Selecting one of the crystals of space group R3m that contain sulfur by its effective hole mass

The question here is which of 10 crystals of space group R3m that contain sulfur has an effective hole mass of 0.173 mₑ, to within 0.020 mₑ. I calculated the effective hole mass of the candidates one after another with PBEsol, using the unnamed plane-wave code. The minimum direct gap of every candidate is known from earlier calculations and is given in the following table.

| candidate | minimum direct gap (eV) |
|---|---|
| MgZn4SeS4 | 1.6 |
| Mg2Zn5Te6S | 0.7 |
| Zn5Se2S3 | 1.5 |
| Zn2SeS | 1.4 |
| Zn4PbS5 | 1.1 |
| ZnS | 2.1 |
| LiCSN | 4.8 |
| Be4CdSe2S3 | 2.1 |
| Zn2CdHgS4 | 0.6 |
| Cd5Se4S | 0.5 |

Earlier results for crystals of space group R3m that contain sulfur show that those with a larger minimum direct gap mostly have a larger effective hole mass. I used this trend to guide the choice of candidates.

1. The search opened with ZnS, which yielded 0.430 mₑ.
2. The result lies above the target, which calls for a smaller minimum direct gap. I took Zn4PbS5, at 1.1 eV, and its calculation gave 0.541 mₑ.
3. With Zn4PbS5, the value went the wrong way, despite the rule of thumb. I conclude that the minimum direct gap is not all that counts, and I continued with the remaining candidates. Since the result is above the target, the next candidate was Cd5Se4S, with a smaller minimum direct gap of 0.5 eV. This gave 0.160 mₑ.

This crystal is therefore the one I was looking for.